Which of these 10 crystals that contain scandium comes to an elastic constant C12 of 28.7 GPa, within 4.0 GPa? Each is calculated in turn with PBEsol using VASP.

For each candidate, the mean nearest-neighbour distance is already known from previous calculations:

| candidate | structure | mean nearest-neighbour distance (Å) |
|---|---|---|
| ScPO4 | I-4 | 1.606 |
| Sc2AlInN4 | P-4m2 | 2.039 |
| Cs2ScAgCl6 | P4/mmm | 2.686 |
| RbScSe2 | R-3m | 2.879 |
| ScAlP2 | P-4m2 | 2.426 |
| ScC | rock salt | 2.319 |
| Sc2GaInSe6 | R3 | 2.618 |
| Sc2Al2InN5 | R-3m | 2.148 |
| LaScInN3 | I4mm | 2.208 |
| Sc2O3 | P-3m1 | 2.097 |

Earlier results for crystals that contain scandium show that those with a larger mean nearest-neighbour distance mostly have a lower elastic constant C12. This guides the choice among the candidates. For Sc2Al2InN5, calculated first, the result is 128.3 GPa. Too high. The next candidate should have a larger mean nearest-neighbour distance, so we take Cs2ScAgCl6 (2.686 Å). Its result is 18.7 GPa. The last two results, joined by a straight line, reach the target at a mean nearest-neighbour distance of about 2.637 Å. Next comes Sc2GaInSe6, the closest left at 2.618 Å, which gives 59.2 GPa. No crystal meeting the condition was found in three runs. Taken together with the guiding rule, the results narrow the wanted mean nearest-neighbour distance to the interval between 2.618 Å and 2.686 Å. The untried candidates all lie outside it, so the search ends. The closest value obtained was 18.7 GPa, for Cs2ScAgCl6.